Screening crystals of space group I4/mmm that contain gallium by mean nearest-neighbour distance

We look for a mean nearest-neighbour distance of 2.725 Å, within 0.020 Å, among 8 crystals of space group I4/mmm that contain gallium, calculating one candidate at a time with r2SCAN in the unnamed plane-wave code.

This table lists the known mean atomic mass of each candidate.

```
candidate,mean atomic mass (u)
Ga2BC2,35
YGaIn2N4,56
Ga4Ni,68
Sc3GaN4,33
GaCu2,66
SrGa4,73
TiGa3,64
Sc2Ga2As3N,59
```

In earlier results for crystals of space group I4/mmm that contain gallium, the mean nearest-neighbour distance mostly rises with the mean atomic mass, so a higher mean atomic mass points to a larger mean nearest-neighbour distance. This guides our choice. We start with TiGa3. Its mean nearest-neighbour distance comes out as 2.659 Å. Too low. We pick a crystal with a higher mean atomic mass, GaCu2 (66 u), and get 2.535 Å. The result for GaCu2 moved away from the target, against the rule of thumb, so mean atomic mass is not all that counts. We continue the search. Since the value is too low, the next candidate has a higher mean atomic mass: SrGa4 with 73 u, giving 2.732 Å. This is the crystal we were looking for.